## Screening films with (100) faces for a target ionisation energy

Among 13 films with (100) faces, we search for one with an ionisation energy of 5.93 eV within 0.10 eV, calculating each candidate separately with HSE06@PBE in GPAW. The crystal structures used here had previously been relaxed with PBE. For each candidate, the band gap from earlier calculations is listed here.

```
candidate      crystal structure                    film  band gap (eV)
Ge4Se5S3(100)                 C2                  15.3 Å          2.266
BaClF(100)                P4/nmm                  11.1 Å          6.185
Li2AgSb(100)                Cmcm                   8.1 Å          0.757
GeSnO4(100)               Pmn2_1                   7.7 Å          1.921
CaPbB4C4(100)               I422                  10.8 Å          1.038
Cd2SnF6(100)              I4/mmm                   4.0 Å          3.012
GaTlTeSe(100)             P4/mbm                   8.5 Å          1.192
GaIn2N3(100)              Cmc2_1                  10.4 Å          1.280
Mg3ZnO4(100)                   –  8 Å, Mg at the surface          4.000
In2Se3(100)                 Imm2                   8.3 Å          2.380
ZnCd4Te5(100)               Imm2                   4.6 Å          2.685
ZnSiO3(100)                 C2/m                  17.8 Å          3.106
SiO2(100)                 rutile                  12.7 Å          6.548
```

Here we rely on earlier results for films with (100) faces, in which a larger band gap mostly goes together with a higher ionisation energy. A first calculation on In2Se3(100) returns 6.59 eV. To bring the value down, GaIn2N3(100) is calculated (band gap 1.280 eV, smaller): 5.89 eV. That result matches the target of 5.93 eV, and the search stops after two runs.